The task: find one of 9 crystals of space group I4mm whose effective electron mass is 0.71 mₑ, within 0.02 mₑ. We calculate candidates one by one with r2SCAN in GPAW. Here is the band gap of each candidate, as known from earlier calculations.

| candidate | band gap (eV) |
|---|---|
| TiWO5 | 1.09 |
| K2SnI4BrCl | 0.79 |
| SrTi2PbO6 | 2.33 |
| BaSrTi2O6 | 2.24 |
| TaSbO5 | 2.62 |
| Rb2SnI4BrCl | 0.76 |
| Cs2SnPbBrCl5 | 1.51 |
| ZrTiGe2O6 | 1.85 |
| Cs2SnI4BrCl | 0.76 |

Among crystals of space group I4mm, a larger band gap mostly goes with a larger effective electron mass, as earlier results show. This guides our next pick.

The search begins with ZrTiGe2O6, at an effective electron mass of 0.43 mₑ. Below the target. Next comes TaSbO5, with a larger band gap of 2.62 eV. It gives 1.05 mₑ. We draw a straight line through the last two points. It predicts the target near a band gap of 2.20 eV. The closest remaining candidate is BaSrTi2O6 (2.24 eV). Its result is 0.64 mₑ. A straight line through the two latest results points to a band gap near 2.30 eV. The remaining candidate closest to this is SrTi2PbO6 (2.33 eV). The calculation yields 0.71 mₑ. That matches the target of 0.71 mₑ, and we stop here after four runs.